Control of minimum direct gap in Ga4In4Se7S (P3m1) by biaxial strain in the (0001) plane

We seek the biaxial strain in the (0001) plane for which the calculated minimum direct gap of Ga4In4Se7S (P3m1) equals 0.62 eV within 0.03 eV. All runs use PBE+D3(BJ) in GPAW 26.7.0. Only the settings -1.5, -0.75, 0, +0.75 and +1.5 % can be computed.

The first run, at 0 %, gives 0.48 eV. The result falls short of the target, but from one run alone the direction of change is unknown. A second run at −0.75 % gives 0.61 eV. This meets the target of 0.62 eV within the tolerance. The search is complete.